Among 12 crystals of four elements, one with a maximum zone-centre phonon frequency without LO shift within 20.00 cm⁻¹ of 234.16 cm⁻¹ is sought. Calculations with PBE in GPAW 26.7.0 are run for one candidate at a time. For each candidate, the volume per atom is already known from earlier calculations:

| candidate | structure | volume per atom (Å³) |
|---|---|---|
| Sr2HfTiO6 | I4/m | 13.129 |
| Cd3TeSeS | Imm2 | 30.236 |
| Ca2GaCuSe4 | I-42m | 28.835 |
| Ca2ZrSnO6 | P4/mmm | 13.711 |
| AlInAsP | R3m | 24.844 |
| Li2AlGaGe2 | R3m | 18.382 |
| SrCaTeS | R3m | 30.127 |
| BeCd2Se2S | Imm2 | 23.626 |
| LaYAl2O6 | P4/mmm | 10.713 |
| ZnHgTeS | R3m | 28.027 |
| SrTi2PbO6 | Pmm2 | 13.895 |
| NbGeAsO6 | P312 | 12.565 |

Earlier results for crystals of four elements show that those with a larger volume per atom mostly have a lower maximum zone-centre phonon frequency without LO shift. This guides the choice of candidates. A first calculation for Ca2ZrSnO6 yields a maximum zone-centre phonon frequency without LO shift of 788.85 cm⁻¹. Since the value is above the target, a candidate with a larger volume per atom is chosen: Cd3TeSeS, at 30.236 Å³. Its result is 231.89 cm⁻¹. The target of 234.16 cm⁻¹ is met by Cd3TeSeS, at 231.89 cm⁻¹, and the search ends after two runs.